Problem: which of 9 crystals that contain niobium has a transverse speed of sound of 3.5 km/s, within 0.1 km/s? I calculate the transverse speed of sound with PET-OMat-S in UPET 0.3.1, one candidate at a time. I start from the volumes per atom found in earlier calculations, listed here for each candidate.

```
candidate            volume per atom (Å³)
Nb3Co2NiSi3 (P3m1)                  15.28
Nb2AlN (P6_3/mmc)                   14.26
TaNbCo12Mo2 (P-6m2)                 11.74
Nb2CrWN4 (Amm2)                     10.25
TaNb3P2N2 (Pm)                      13.76
Nb4CN3 (Pm-3m)                      11.15
ZrNbMoC2 (R3m)                      13.34
Nb5CN4 (I4/m)                       11.17
Hf3Nb2N5 (R-3m)                     11.41
```

Among crystals that contain niobium, a larger volume per atom has mostly gone with a lower transverse speed of sound in earlier results, and this guides my choice. The first candidate is Nb5CN4. Its transverse speed of sound is 3.9 km/s. The result is above the target. Next I try ZrNbMoC2, whose volume per atom is larger (13.34 Å³), and obtain 3.7 km/s. Too high. I move to a larger volume per atom and choose Nb2AlN (14.26 Å³), which gives 3.5 km/s. The result is within the tolerance, so this is the crystal I wanted.